## Finding the biaxial strain in the (0001) plane that gives Zn3CdS4 (P3m1) a chosen minimum direct gap

We want the biaxial strain in the (0001) plane at which Zn3CdS4 (P3m1) has a minimum direct gap of 1.617 eV. A deviation of up to 0.004 eV is acceptable. The calculations use PBEsol in SIESTA. Only the settings -1.5, 0, +1.5 and +3 % are open to us.

First run: at -1.5 %, the result is 1.496 eV. The first run used an extreme setting. Its value is too low. Only settings on one side remain. The next run uses +1.5 %. It gives 1.605 eV. We moved in the right direction, but too little. The next setting, +3 %, goes further. The result is 1.616 eV. This meets the target within the tolerance. The search took three runs.